### NiB (Cmcm): mean nearest-neighbour distance controlled by thickness of a film with (001) faces

For NiB (Cmcm), the thickness of a film with (001) faces is sought at which the mean nearest-neighbour distance comes to 1.9425 Å (within 0.0005 Å). The runs use PET-OMat-S in UPET 0.3.1. Runs are possible only at the following settings: 5.9, 7.4, 8.9 and 10.4 Å.

The first run, at 5.9 Å, gives 1.9322 Å.
Since the first run sat at one end of the range and came out too low, only the settings on the opposite side are left. 8.9 Å is next and gives 1.9401 Å.
The last step went the right way but not far enough. The next run, at 10.4 Å, gives 1.9428 Å.
The target 1.9425 Å is met within the tolerance, and the search ends.